Determination of the thickness of a hydrogen-capped film with (110) faces that yields a prescribed electron affinity in GeSn (zinc blende)

The thickness of a hydrogen-capped film with (110) faces at which the electron affinity of GeSn (zinc blende) reaches 3.73 eV, within 0.03 eV, is sought here by calculations with PBE+SOC in GPAW. The calculations were carried out on structures that had already been relaxed with PBEsol. The settings considered here are restricted to 4.3, 6.5, 8.6 and 10.8 Å.

At 4.3 Å, a value of 3.35 eV is obtained. The first calculation used the setting at one end of the range and gave a value below the target. The search was accordingly restricted to the remaining side, where 8.6 Å yielded 3.75 eV. With this value, the target of 3.73 eV is met within the tolerance, so the search was ended after two runs.